Aim of this series: the biaxial strain in the (100) plane giving MnAlFe2 (Heusler) a density of 7.181 g/cm³ within 0.010 g/cm³, found from runs with PBEsol in the unnamed plane-wave code. We could run the calculations at -0.75, 0, +0.75 and +1.5 %, and at no other settings.

The first run, at 0 %, gave 7.340 g/cm³. Result too high. Because stretching a crystal usually lowers its density, the search moved to +0.75 %, which returned 7.259 g/cm³. A linear estimate placed the target at about +1.47 %. The run was made at +1.5 % instead, as the nearest possible setting, and gave 7.180 g/cm³. The result lay within the tolerance, so the search stopped there.